**Ge6Te3Se2S (C2/m) and pressure: a step-by-step search for a wanted volume per atom**

The task is to find the pressure at which Ge6Te3Se2S (C2/m) has a volume per atom of 23.46 Å³, give or take 0.03 Å³. We use r2SCAN in VASP and try one setting after another. Only 0, 0.5, 1 and 1.5 GPa are available as settings for the runs, and any answer must be chosen from among them.

We begin with a first run at 0 GPa, which gives 23.86 Å³. With a value that is too high, we can use what physics tells us to pick the next setting. In this case pressure lowers the volume per atom, which points toward 1 GPa, and that setting gives 23.45 Å³. This is close enough to 23.46 Å³ to count as a match, so no further runs are needed. In total we made two runs.